### Which biaxial strain in the (0001) plane gives Cu3Au3Sn2 (P-6m2) the wanted mean nearest-neighbour distance

The task is to find the biaxial strain in the (0001) plane at which Cu3Au3Sn2 (P-6m2) has a mean nearest-neighbour distance of 2.719 Å, to within 0.001 Å. The calculations use r2SCAN in the unnamed code. The calculations can be set up for the following settings and no others: -1, 0, +1 and +2 %.

We start at 0 % and obtain 2.726 Å.
The result exceeds the target. A second run at +1 % is needed to see the trend, and it yields 2.719 Å.
The deviation from the target of 2.719 Å is within the tolerance, so no further runs are needed.